Question: at which pressure does the density of In2SbAs (P3m1) reach 6.112 g/cm³, within 0.020 g/cm³? Calculations with PET-OMAD-S in UPET 0.3.1 answer it. Runs are possible only at 0, 1.5, 3 and 4.5 GPa.

The search starts at 0 GPa, which gives 5.640 g/cm³. The current result is too low. This points to 1.5 GPa, because pressure raises the density, and the run at 1.5 GPa gives 5.817 g/cm³.

A straight line through the last two runs reaches the target at about 4.0 GPa. The nearest available setting, 4.5 GPa, gives 6.116 g/cm³. This meets the target of 6.112 g/cm³ within tolerance, and no further runs are needed.